Which of 8 crystals with the half-Heusler structure that contain antimony has a density of 8.013 g/cm³, within 0.200 g/cm³? To answer this, the density is calculated with rSCAN in GPAW 26.7.0 for one candidate after another. The table below lists the mean atomic mass of each candidate, which is already known.

| candidate | mean atomic mass (u) |
|---|---|
| HfRhSb | 134.4 |
| LiZnSb | 64.7 |
| NiReSb | 122.2 |
| ScNiSb | 75.1 |
| ScPtSb | 120.6 |
| VFeSb | 76.2 |
| NbFeSb | 90.2 |
| ScPdSb | 91.0 |

The selection is guided by a trend seen in earlier results for crystals with the half-Heusler structure that contain antimony: a higher mean atomic mass mostly comes with a higher density. First, ScNiSb is calculated, giving 6.691 g/cm³. That is too low. A candidate with a higher mean atomic mass is needed, so NbFeSb (90.2 u) comes next and gives 8.665 g/cm³. Since the value is too high, the next choice is VFeSb, with a lower mean atomic mass of 76.2 u. The result is 7.977 g/cm³. The result lies within the tolerance, which makes this the crystal the search set out to find.